The task is to identify which of 13 crystals of space group I4/mcm has a volume per atom of 20.8 Å³, within 0.6 Å³. The volume per atom is calculated for one candidate at a time with LDA in VASP 6.6.1. The table below lists the known mean atomic mass for each candidate.

```
candidate  mean atomic mass (u)
Zr2Ir                    124.89
Ni2B                      42.73
Fe2B                      40.83
Al5Pt                     55.00
Zr2Ga                     84.06
CoPb2                    157.78
Al2Cu                     39.17
Al5Rh                     39.64
CoSn2                     98.78
InTlTe2                  143.60
InAuSe2                  117.43
In2Cu                     97.73
TlS                      118.22
```

For crystals of space group I4/mcm, earlier results indicate that the volume per atom is mostly larger where the mean atomic mass is higher. This trend is used to select the next candidate. For TlS, the first candidate, the calculated volume per atom is 24.2 Å³. To lower the result, the next crystal has a lower mean atomic mass: In2Cu, at 97.73 u. Its calculation gives 18.5 Å³. The linear estimate based on the last two results corresponds to a mean atomic mass of approximately 106.00 u. The next candidate is therefore CoSn2, with 98.78 u, which gives 17.3 Å³. Contrary to the rule of thumb, the result for CoSn2 is further from the target than before. This shows that the mean atomic mass is not all that matters, and the search goes on. Since the result falls short of the target, the next candidate should have a higher mean atomic mass. This is InAuSe2 (117.43 u), which gives 21.2 Å³. The crystal sought has thus been found after four runs.